Among 11 crystals that contain zinc, is there one whose effective electron mass comes to 0.071 mₑ, within 0.007 mₑ? The effective electron mass of each candidate is worked out in turn, using PBEsol in VASP.

For each candidate, the band gap has already been calculated. Those values are as follows.

```
candidate      structure  band gap (eV)
Zn5Te4Se             R3m          0.678
Zn2CdHgSe2S2          Pm          0.350
Mg7ZnCd2Te10          Pm          1.484
Ca2Zn3O5             R3m          1.247
Zn4Be2TeSe3S2         Cm          1.368
MgZnSnSe4           Ama2          1.132
MgZn3Cd2S6          P31m          1.743
Mg2Zn3HgTe6         P3m1          0.513
Ca2Zn2SO3           Pmm2          1.230
Zn4Be2Se3S3           Cm          2.141
KZnSb              P-6m2          0.480
```

Previous results for crystals that contain zinc suggest a useful rule: where the band gap is larger, the effective electron mass is mostly larger too. The search makes use of this.

1. The search opens with MgZnSnSe4, and the result is 0.152 mₑ.
2. To bring the value down, the next choice has a smaller band gap: Mg2Zn3HgTe6, at 0.513 eV, giving 0.068 mₑ.

This is the crystal being sought, so the search ends here.